## Control of the minimum direct gap of Lu4Ti3O12 (R-3) by biaxial strain in the (0001) plane

PBEsol calculations with FLEUR MaX-R8.1 locate the biaxial strain in the (0001) plane giving Lu4Ti3O12 (R-3) a minimum direct gap of 2.67 eV (tolerance 0.02 eV). All crystal structures had been relaxed with r2SCAN prior to these calculations. The accessible settings are restricted to -3, -2, -1 and 0 %.

Starting at -3 % gives 3.12 eV. The first run, at an extreme setting, gave a value too high, so only settings on one side remain. -2 % is next and gives 3.03 eV. The direction is right, the step too small. At 0 %, further on, the result is 2.68 eV. The result lies within tolerance, so the search stops after three runs.